This entry follows a search among 9 crystals of space group I4/mmm for a volume per atom of 26.4 Å³, to within 0.5 Å³. Each candidate was calculated in turn with RPBE+D4 in VASP 6.6.1.

The candidates are listed below together with their mean atomic mass, which was already available.

| candidate | mean atomic mass (u) |
|---|---|
| MoSi2 | 50.7 |
| I | 126.9 |
| Ga | 69.7 |
| In | 114.8 |
| WSi2 | 80.0 |
| Sn | 118.7 |
| TiAl3 | 32.2 |
| Sb | 121.8 |
| Cu | 63.5 |

For crystals of space group I4/mmm, previous calculations suggest a simple rule: where the mean atomic mass is higher, the volume per atom is mostly larger. The next candidate is picked accordingly.

First in line is MoSi2. Its volume per atom is 13.0 Å³. The value falls short, which points to a crystal with a higher mean atomic mass. Next is In (114.8 u), giving 26.2 Å³. That matches the target of 26.4 Å³, and the search ends with this crystal.